### Search over thickness of a film with (100) faces for a chosen ionisation energy of Ga2InAs3 (Imm2)

For Ga2InAs3 (Imm2), the thickness of a film with (100) faces is varied until the ionisation energy reaches 5.364 eV within 0.002 eV. Each run is an HSEsol calculation in the unnamed plane-wave code. For the crystal structures, a prior relaxation with PBEsol was used. No values are stored for settings other than 4.1, 6.1, 8.2 and 10.2 Å.

Starting at 10.2 Å gives a value of 5.315 eV.

Starting from an end of the range produced a value that was too low, so all remaining candidates lie on one side. Next in line is 8.2 Å, with a result of 5.358 eV.

Since the direction was right but the step too small, 4.1 Å comes next, with 5.618 eV.

Since the results at 4.1 Å and 8.2 Å bracket the target, 6.1 Å is tried next and gives 5.364 eV.

Since this lies within the tolerance of the target, no further runs are needed.